At what pressure does the volume per atom of GaAlP2 (P3m1) reach 20.20 Å³, within 0.02 Å³? We answer this with PBE+D3(BJ) calculations in CP2K. Only 0, 0.5, 1, 1.5 and 2 GPa can be used as settings for the runs.

The run at 0 GPa comes out at 20.30 Å³. Pressure lowers the volume per atom, as is well established. With the value too high, the search moves to 1 GPa and obtains 20.07 Å³. Linearly, the target should lie near 0.43 GPa. The closest setting available is 0.5 GPa, and it gives 20.19 Å³. That is within the tolerance of the target, so the search stops here.